We look for a crystal with an ionisation energy of 4.3 eV, within 0.1 eV. There are 10 films with (110) faces that contain carbon to choose from. Each candidate is calculated on its own, with PBEsol in VASP. Here is the mean nearest-neighbour distance for each candidate, taken from earlier calculations.

```
candidate      crystal structure                     film  mean nearest-neighbour distance (Å)
HfSi2C3(110)              Cmc2_1                    9.9 Å                               1.8936
TaC(110)             zinc blende                    6.8 Å                               2.0228
HfC(110)             zinc blende                   10.6 Å                               2.1150
BC2N(110)                 P222_1                    7.7 Å                               1.4411
InB3P4C8(110)                  –  11 Å, In at the surface                               1.6946
SiCO4(110)                C222_1                    4.4 Å                               1.4344
GaB3P4C8(110)                  –  11 Å, Ga at the surface                               1.6791
NaC(110)                I4_1/acd                    7.1 Å                               1.8886
Li4PC2N3(110)               Amm2                    6.0 Å                               1.5859
BPC2(110)                 P222_1                    8.6 Å                               1.6276
```

This rule holds for films with (110) faces that contain carbon in earlier results: if the mean nearest-neighbour distance is larger, the ionisation energy is mostly lower. It guides the search.

For NaC(110), the first candidate, the ionisation energy is 4.9 eV.

The result is too high, so we go to a larger mean nearest-neighbour distance. The next candidate is TaC(110) (mean nearest-neighbour distance 2.0228 Å). We get 4.3 eV.

This value is close enough to 4.3 eV. We have found our crystal.